Using GPAW 26.7.0 and PBE, we sought the biaxial strain in the (001) plane at which the band gap of Al4N3F3 (C2) comes to 2.979 eV, with a tolerance of 0.010 eV. Runs are available only at -2, -1, 0, +1 and +2 %.

At 0 %, the starting value is 2.884 eV. That is too low, and one run does not show which way to go, so a second run follows at +1 %. It gives 2.820 eV.

Wrong direction, so we switch to -1 % on the other side and obtain 2.939 eV. From a straight line through the last two runs, the estimate is -1.7 %. The run at -2 %, nearest to it, gives 2.978 eV. That is within tolerance, so no further run is needed. The search took four runs.

The table lists every run above in order.

| strain (%) | band gap (eV) |
|---|---|
| 0 | 2.884 |
| 1 | 2.820 |
| -1 | 2.939 |
| -2 | 2.978 |